I looked for a crystal among 12 crystals that contain selenium with a density of 3.21 g/cm³, within 0.20 g/cm³, calculating the density for one candidate at a time with CHGNet 0.3.0+D3(BJ) in the chgnet package. I used the already known mean atomic masses of the candidates, collected in the following table.

<table>
<tr><th>candidate</th><th>mean atomic mass (u)</th></tr>
<tr><td>ZnSe (zinc blende)</td><td>72.18</td></tr>
<tr><td>Al2SeS (R3m)</td><td>41.25</td></tr>
<tr><td>Mo2Se3S (P3m1)</td><td>76.81</td></tr>
<tr><td>Al2SeS (P-3m1)</td><td>41.25</td></tr>
<tr><td>W4Se5S3 (Cm)</td><td>102.20</td></tr>
<tr><td>In2SeS (P-3m1)</td><td>85.17</td></tr>
<tr><td>HfSe2 (CdI2 type)</td><td>112.14</td></tr>
<tr><td>WSeS (R3m)</td><td>98.29</td></tr>
<tr><td>W2Mo2Se3S5 (P3m1)</td><td>79.73</td></tr>
<tr><td>ZrSe2 (CdI2 type)</td><td>83.06</td></tr>
<tr><td>GeSn2Se6 (C2/m)</td><td>87.10</td></tr>
<tr><td>HfSnSe4 (P-3m1)</td><td>102.18</td></tr>
</table>

I picked the next candidate using a trend seen in earlier results for crystals that contain selenium, where those with a higher mean atomic mass mostly also have a higher density.

The density of ZnSe, the first candidate, is 5.29 g/cm³. Because this is too high, I picked Al2SeS (R3m) next, with a lower mean atomic mass (41.25 u). The calculation yields 3.16 g/cm³. This crystal is therefore the one I was looking for.